This memo tracks a search over 10 films with (110) faces that contain oxygen. Target band gap: 1.73 eV, within 0.20 eV. Runs use PBE in CP2K 2026.2, one crystal at a time.

Mean nearest-neighbour distance for each candidate, known from earlier calculations:

| candidate | crystal structure | film | mean nearest-neighbour distance (Å) |
|---|---|---|---|
| SiO2(110) | rutile | 6.0 Å | 1.710 |
| LaTaO4(110) | C2/m | 7.7 Å | 1.976 |
| WO2(110) | P4_2/mnm | 3.5 Å | 1.963 |
| CaO(110) | rock salt | 6.8 Å | 2.257 |
| Ag4WO4(110) | I4/mmm | 9.9 Å | 2.090 |
| Y2Si2O7(110) | C2/m | 16.1 Å | 1.751 |
| NbWO2(110) | – | 8 Å, W at the surface | 2.082 |
| NbO(110) | – | 8 Å, Nb at the surface | 2.071 |
| Mg2Cd3O5(110) | – | 8 Å, Mg at the surface | 2.196 |
| SiGeO4(110) | I4_1md | 6.5 Å | 1.780 |

Earlier results on films with (110) faces that contain oxygen are used here. In that group, the band gap is mostly smaller where the mean nearest-neighbour distance is larger. Start: SiO2(110), with a band gap of 3.96 eV. Too high, so we look for a larger mean nearest-neighbour distance. WO2(110) has 1.963 Å. It gives 0.00 eV. Too low. We choose SiGeO4(110), with a smaller mean nearest-neighbour distance of 1.780 Å. It gives 2.56 eV. Search closed. Based on the results so far and the search rule, the target crystal should have a mean nearest-neighbour distance between 1.780 Å and 1.963 Å. No untried candidate falls in that range. The closest result was that of SiGeO4(110), at 2.56 eV.